The aim is to find the share of Zn replaced by Mg at which ZnS (zinc blende) has a refractive index of 2.11, to within 0.02. Calculations were performed with PBE using VASP 6.6.1. The search is restricted to the computed settings, namely 0, 25, 50, 75 and 100 %.

At 25 %, the initial calculation yields 2.32. The result lies above the target. To establish the direction, a second calculation is performed at 0 %, which yields 2.43. A straight line through the last two runs reaches the target at about 73 %. The nearest available setting is 75 %, which gives 2.11. With this result the target of 2.11 is met within the tolerance, and the search ends.